The density of Zn2CdSeS2 (P3m1) as a function of biaxial strain in the (0001) plane

Using PBEsol in VASP, we looked for the biaxial strain in the (0001) plane at which the density of Zn2CdSeS2 (P3m1) comes to 4.867 g/cm³, allowing a deviation of 0.020 g/cm³. Calculations are available only at -2.4, -1.2, 0, +1.2 and +2.4 %, so the answer is limited to these settings.

We started at +2.4 %, which gives 4.715 g/cm³. It is known that stretching a crystal usually lowers its density. As the value so far is too low, the search turned to 0 %, where the result was 4.863 g/cm³. The result falls within the tolerance, so no further runs are needed. In total the search took two runs.